### The biaxial strain in the (001) plane at which CaZrMn2Co2 (Imm2) reaches a given density

Target: a density of 6.86 g/cm³ for CaZrMn2Co2 (Imm2), within 0.01 g/cm³. Variable: biaxial strain in the (001) plane. Method: PBEsol in Quantum ESPRESSO. Runs can be made only at -1, 0, +1 and +2 %. Settings in between cannot be run.

At 0 %, the first run gives 6.92 g/cm³.

Because stretching a crystal usually lowers its density and the current value is too high, the next setting to try is +1 %. This yields 6.86 g/cm³.

The tolerance is met. The search stops here.